Setting the band gap of Ga3InTeSe3 (P3m1) through control of biaxial strain in the (0001) plane

At which biaxial strain in the (0001) plane the band gap of Ga3InTeSe3 (P3m1) reaches 0.274 eV, within 0.030 eV, is determined below by a series of PBE+D3(BJ) calculations in GPAW 26.7.0. The available runs are restricted to the settings -1.5, -0.75, 0, +0.75 and +1.5 %.

The first run, at 0 %, gives 0.383 eV. As the value is too high and its dependence on the setting is not yet known, the next run is placed at -0.75 %. It gives 0.520 eV. A straight line through the last two runs reaches the target at about +0.60 %. The nearest available setting is +0.75 %, which gives 0.256 eV. The value is within the tolerance of the target, so the search stops here, after three runs in total.